We look for the biaxial strain in the (0001) plane at which AlGaO3 (R-3) has a minimum direct gap of 5.573 eV, within 0.040 eV. The runs use HSE06@PBE in GPAW 26.7.0. The relaxed structures come from PBE. We can only run the calculations at -1.6, -0.8, 0, +0.8 and +1.6 %.

Starting at −1.6 % yields 5.888 eV. After a first run at the end of the range that came out too high, only one direction is left. 0 % gives 5.597 eV. The value is close enough. The search ends after two runs.